## Searching crystals that contain aluminium for a target effective hole mass

We search 11 crystals that contain aluminium for an effective hole mass of 0.937 mₑ, within 0.050 mₑ, calculating one candidate at a time with r2SCAN in VASP 6.6.1. Before these calculations, the crystal structures had been relaxed with PBE.

The table lists the minimum direct gap of every candidate, taken from earlier calculations.

```
candidate    structure  minimum direct gap (eV)
Al2Ga2InAs5         Cm                     1.00
ScAl3N4           P3m1                     3.41
AlInSbP           P3m1                     0.32
BaZrAl2O6          R32                     3.56
Al4N3F3             C2                     3.70
AlIn5As4P2          Pm                     0.43
Al4Ga3As7          R3m                     1.22
Al8P7N             R3m                     1.14
Zn2AlCuSe4       I-42m                     1.28
Al3Ga2SbAs4        R3m                     0.33
AlGaInP3          P3m1                     1.40
```

Previous work on crystals that contain aluminium shows that their minimum direct gaps and effective hole masses mostly increase together, which guides the selection. Starting with AlIn5As4P2, we obtain an effective hole mass of 0.090 mₑ. The result is below the target. We turn to AlGaInP3, whose minimum direct gap is larger at 1.40 eV, and obtain 0.262 mₑ. The last value is too low. A larger minimum direct gap points to ScAl3N4, at 3.41 eV, which gives 1.377 mₑ. No crystal meeting the condition was found in three runs. Taken together with the guiding rule, the results narrow the wanted minimum direct gap to the interval between 1.40 eV and 3.41 eV. The untried candidates all lie outside it, so the search ends. The closest value obtained was 1.377 mₑ, for ScAl3N4.